We seek the biaxial strain in the (0001) plane at which NbW2MoS8 (P3m1) attains a mean nearest-neighbour distance of 2.435 Å to within 0.001 Å, determining it through GFN1-xTB calculations in tblite. Because runs can be performed only at -1, 0, +1 and +2 %, the discussion that follows is confined to these settings.

The first run, at 0 %, gives 2.428 Å. The result so far was too low, and since stretching a crystal usually moves its atoms apart, the next run used +1 %, which gave 2.436 Å. The search is complete after two runs: +1 % gives 2.436 Å, which meets the target. Exactly 2.435 Å would, by interpolation between the runs, be attained near +0.88 %.